Calculations with PBEsol in GPAW 26.7.0 serve to find the biaxial strain in the (001) plane at which the density of Li2PdH4 (I4/mmm) equals 3.384 g/cm³ within 0.020 g/cm³. No settings other than -3, -1.5, 0, +1.5 and +3 % were accessible to the calculations.

The first run, at 0 %, gives 3.219 g/cm³. The value so far is too low. Since stretching a crystal usually lowers its density, the next setting is -3 %, which gives 3.389 g/cm³. This is close enough to the target, and two runs suffice.